**A target volume per atom among crystals of space group C2/m**

Calculations with PBE+D3 in SIESTA search 11 crystals of space group C2/m for a volume per atom of 27.0 Å³, within 0.8 Å³. One candidate is calculated at a time.

The table lists the candidates with their known mean atomic mass.

| candidate | mean atomic mass (u) |
|---|---|
| BiSbTe2Se | 132.98 |
| InSe | 96.90 |
| LuInO3 | 67.56 |
| AlCl3 | 33.33 |
| CaCdCl4 | 49.05 |
| Na2CO3 | 17.66 |
| BiSbTe3 | 142.71 |
| Bi2Sb2Te3Se3 | 128.12 |
| La2AlGaO6 | 47.05 |
| Al2In2SiO8 | 33.82 |
| Al2Ga2SiO8 | 26.88 |

For crystals of space group C2/m, earlier results link a higher mean atomic mass with a larger volume per atom in most cases. The choice of the next candidate followed this rule.

AlCl3 is calculated first. Its volume per atom comes out as 23.0 Å³. This falls short of the target. CaCdCl4 is chosen next, since its mean atomic mass of 49.05 u is higher. The result is 26.3 Å³. This is the crystal that was looked for. No further crystals were checked.